**Share of P replaced by As needed for a chosen density in SiP2O7 (P2_1/c)**

The density of SiP2O7 (P2_1/c) should come to 3.701 g/cm³, within 0.050 g/cm³. I search over the share of P replaced by As, with PBE in CP2K. I can only run the calculation at 0, 25, 50, 75 and 100 %.

I begin with 0 % and get 3.445 g/cm³. Since the first run sat at an extreme setting and gave too low a value, only one direction is left to search. The next run used 25 %. It gave 3.687 g/cm³. That meets the target of 3.701 g/cm³, and I end the search.